### The search for a given band gap among crystals of space group P3m1 that contain sulfur

Among 10 crystals of space group P3m1 that contain sulfur, one with a band gap of 0.97 eV within 0.06 eV is sought. Candidates are calculated one after the other with PBE using CP2K. The calculations were performed on crystal structures that had first been relaxed with PBEsol. Each candidate is listed below together with its mean atomic mass, which is already known.

| candidate | mean atomic mass (u) |
|---|---|
| ReWTeS9 | 65.5 |
| Zn5HgS6 | 60.0 |
| CrCdTeS | 81.0 |
| Cu4TeSeS2 | 65.6 |
| Mg2Zn2SeS3 | 44.3 |
| Zn6Cd2Se3S5 | 63.4 |
| Mg4TeSeS2 | 46.0 |
| LiAlS2 | 24.5 |
| Mg6TeS5 | 36.1 |
| Zn2Sn2SeS3 | 67.9 |

In selecting candidates, use is made of the observation, based on earlier results for crystals of space group P3m1 that contain sulfur, that a higher mean atomic mass is mostly associated with a smaller band gap.

The calculation for Zn6Cd2Se3S5, taken first, gives 0.88 eV. This value is too low, so a crystal with a lower mean atomic mass is considered next: Zn5HgS6, whose mean atomic mass is 60.0 u. It gives 1.00 eV. As this value is within the tolerance of the target, the search is concluded, and this crystal is the one sought.